### Searching crystals of four elements for a crystal with a target effective hole mass

I wanted to find which of 11 crystals of four elements has an effective hole mass of 1.798 mₑ, within 0.060 mₑ, calculating the effective hole mass for one candidate at a time with rev-vdW-DF2 in CP2K 2026.2. Structural relaxation was done separately, with PBEsol, before these runs.

I start from the minimum direct gap of the candidates, which earlier calculations have already determined. The values are listed below.

| candidate | minimum direct gap (eV) |
|---|---|
| AlGaIn3P5 (Imm2) | 1.079 |
| YSc2Al2N5 (Immm) | 0.800 |
| YScAlN3 (P3m1) | 2.566 |
| MgHfAl2O6 (P4/mmm) | 2.891 |
| Mg3TeSeS (P3m1) | 1.162 |
| Cd3Pb2SeS4 (Imm2) | 1.058 |
| Mg2Sn2SeS3 (Pm) | 0.658 |
| CdPb3Te2Se2 (R3m) | 0.507 |
| Al2GaIn3N6 (Cm) | 0.916 |
| Sc2AlGa2N5 (R3m) | 1.347 |
| Sc2InBN4 (P2/m) | 1.210 |

For crystals of four elements, earlier results show that a larger minimum direct gap mostly goes with a larger effective hole mass, and I choose the next candidate on that basis.

1. I began with AlGaIn3P5, whose effective hole mass I calculated as 0.189 mₑ.
2. The result is below the target. Next came MgHfAl2O6, with a larger minimum direct gap of 2.891 eV, which gave 1.796 mₑ.

This is the crystal the search was meant to find, and no further candidates need checking.